## Finding the biaxial strain in the (0001) plane that gives HfSeS (P3m1) a desired band gap

Suppose we need the band gap of HfSeS (P3m1) to be 1.11 eV, within 0.04 eV. Calculations with r2SCAN+D3(BJ) in VASP tell us which biaxial strain in the (0001) plane achieves this. Calculations are available only at the following settings: -1.5, 0, +1.5 and +3 %.

We begin at -1.5 % and obtain 0.41 eV.
The opening run was placed at the edge of the range of settings. Its result fell short of the target, which leaves only the settings on one side to explore. Moving to 0 % gives 0.68 eV.
The last two runs, joined by a straight line, suggest about +2.4 %. We therefore try +3 %, the nearest available setting, which gives 1.13 eV.
At +3 % we obtain 1.13 eV, which meets the target. The search needed three runs.

The table below lists every run described above, in the order in which it was carried out.

| strain (%) | band gap (eV) |
|---|---|
| -1.5 | 0.41 |
| 0 | 0.68 |
| 3 | 1.13 |